Calculations with r2SCAN in the unnamed plane-wave code are used to determine the biaxial strain in its plane at which TaS2 (single layer) reaches a density of states near the Fermi level of 0.776 states/eV per atom, allowing a deviation of 0.005 states/eV per atom. Calculations are available only at 0, +1, +2 and +4 %, so the answer can be given only in terms of these settings.

The first setting tried is 0 %, which gives 0.732 states/eV per atom. The opening run used a setting at the limit of the range, and its value turned out to be too low. This left only one side of the range open, so the search moved on to +1 %, where the value was 0.753 states/eV per atom. The last two runs, joined by a straight line, suggest that the target lies at about +2.1 %. The next run therefore uses +2 %, the nearest setting available, and gives 0.777 states/eV per atom. With this value inside the tolerance, the search is complete, having taken three runs in total.